Which of these 13 crystals that contain gallium has a minimum optical phonon frequency of 37.32 cm⁻¹, within 4.00 cm⁻¹? We calculate the minimum optical phonon frequency for one candidate at a time, using SevenNet-0+D3(BJ) in SevenNet.

Before we start, it helps to look at the bulk modulus of each candidate. These values come from earlier calculations:

```
candidate           bulk modulus (GPa)
Ga3InS4 (P3m1)                   30.63
AlGaIn2O6 (P-6m2)               181.79
AlGa3In2N6 (P3m1)               168.92
MgZnGa4O8 (F-43m)               171.13
La2AlGaO6 (R-3)                 171.64
Ga2Tl2TeSe3 (P3m1)               25.95
Ga6In2Se5S3 (P3m1)               30.76
GaIn3Se3S (P3m1)                 33.73
Ga4BiSb3 (P-4m2)                 46.70
ScAlGaN3 (Cc)                   175.44
YScGaN3 (P3m1)                  207.34
Al2GaIn4P7 (R3m)                 71.85
Ga5In2N7 (I-4m2)                164.76
```

Earlier results tell us something useful about crystals that contain gallium: when the bulk modulus is higher, the minimum optical phonon frequency is mostly higher as well. This guides which candidate we pick.

We begin with MgZnGa4O8, and the result is 117.25 cm⁻¹. Since the result is too high, the next candidate should have a lower bulk modulus. We take Ga4BiSb3 (46.70 GPa) and get 38.71 cm⁻¹. This crystal meets the target of 37.32 cm⁻¹, so no more candidates need to be checked. In total the search took two runs.